**Selecting from crystals that contain nitrogen by density**

Among 12 crystals that contain nitrogen, we looked for a density of 2.728 g/cm³, within 0.300 g/cm³. The density was computed with PBE in the unnamed code for one candidate at a time. The known mean atomic mass of every candidate is listed below.

| candidate | structure | mean atomic mass (u) |
|---|---|---|
| NiN2 | I4/mmm | 28.9 |
| ZnGe2N3 | P-6m2 | 42.1 |
| Hf3TiN4 | P4/mmm | 79.9 |
| ScB2N3 | P-62m | 18.1 |
| Ti3AlN4 | P4/mmm | 28.3 |
| Mg3Ge3N2 | P-3m1 | 39.9 |
| SiBN2 | Pna2_1 | 16.7 |
| Ge2N | I4_1/amd | 53.1 |
| GeSn2N2 | C2/m | 67.6 |
| Ta5N | I4/mmm | 153.1 |
| La2WN4 | I4/mmm | 74.0 |
| YAl3N4 | I4/mmm | 28.2 |

For crystals that contain nitrogen, earlier results show that the density is mostly higher where the mean atomic mass is higher. The search made use of this.

The first candidate is Hf3TiN4. Its density is 11.722 g/cm³. The value is too high. The next candidate, SiBN2, has a lower mean atomic mass of 16.7 u and gives 2.784 g/cm³. This crystal meets the target of 2.728 g/cm³, and the search ends.